At which strain along [11-20] under uniaxial stress does the minimum direct gap of Si5SnC6 (P3m1) reach 2.338 eV, within 0.010 eV? Calculations with LDA in VASP 6.6.1 are used to find out. Runs can be done only at -3, -1.5, 0, +1.5 and +3 %, and at no other settings.

First up is 0 %, giving 2.434 eV. The value is too high so far. One run is not enough to tell which direction helps, so we try +3 % next, which gives 2.455 eV. Since the last step made things worse, we switch to -1.5 %, on the opposite side. The result is 2.332 eV. That is within tolerance of the target, so the search stops here after three runs. An interpolation between the runs puts the exact value of 2.338 eV at about -1.41 %.